To answer at which strain along [111] under uniaxial stress the minimum optical phonon frequency of SiGe (zinc blende) reaches 403.8 cm⁻¹ within 0.6 cm⁻¹, runs with PET-OMAD-S in UPET are carried out. Only the settings -2, -1, +1 and +2 % were available for the runs.

A first run is made at +2 % and gives 392.6 cm⁻¹.

Because the opening run already used the outermost setting and came out too low, the search could move in one direction only. The next run used −1 %, with the result 404.2 cm⁻¹.

This is within the tolerance, so the search ends here.

Exactly 403.8 cm⁻¹ would follow, by interpolation between the runs, at about −0.90 %.